The aim is to find the biaxial strain in the (001) plane at which ReWSe2S2 (Pm) has a volume per atom of 18.7 Å³, within 0.1 Å³. Method: PBE+D3(BJ) in VASP. Calculations can be done at 0, +1.5, +3 and +4.5 % and at no other setting.

The search starts at 0 %, with a result of 18.4 Å³. The value so far is too low. Since stretching a crystal usually gives it more volume, the next setting is +3 %. It gives 19.1 Å³.

A linear estimate from the last two runs puts the target near +1.3 %. The closest setting, +1.5 %, gives 18.7 Å³. The result lies within the tolerance, so no further run is needed.